Tuning the mean nearest-neighbour distance of MgZn2O3 (P-3m1) through the pressure

The aim of this part of the work was to locate the pressure for which the mean nearest-neighbour distance of MgZn2O3 (P-3m1) equals 2.1057 Å within a tolerance of 0.0020 Å. The calculations were carried out with PBE in CP2K. Since runs are possible only at 0, 3, 6, 9 and 12 GPa, the answer is restricted to these values.

At 0 GPa, the initial run gives 2.1545 Å. It is known that pressure usually brings the atoms closer together. As the current result was too high, this pointed to 6 GPa as the next setting, and the run there gave 2.1288 Å. Drawing a straight line through the last two points suggests that the target is reached at roughly 11.4 GPa. At the nearest available setting, 12 GPa, the calculation yields 2.1067 Å. The result is thus within the tolerance, and the search concluded after three runs in total.